At which share of N replaced by C does the lattice parameter c of TaNbN2 (Pmm2) come to 5.138 Å, within 0.002 Å? Calculations with PBE, run in CP2K 2026.2, are used to settle this. The available settings are 0, 6.25, 12.5 and 25 %, and runs at any other setting are not possible.

A first calculation at 0 % yields 5.113 Å.

With the starting setting at the edge of what is available and its result below the target, the search can only proceed in one direction. It moves to 6.25 %, where the calculation returns 5.126 Å.

Drawing a straight line through the two most recent results puts the target near 12.0 %, so the next run uses the closest available setting, 12.5 %, and obtains 5.137 Å.

With this, the target of 5.138 Å is met within the tolerance, and no further runs are needed.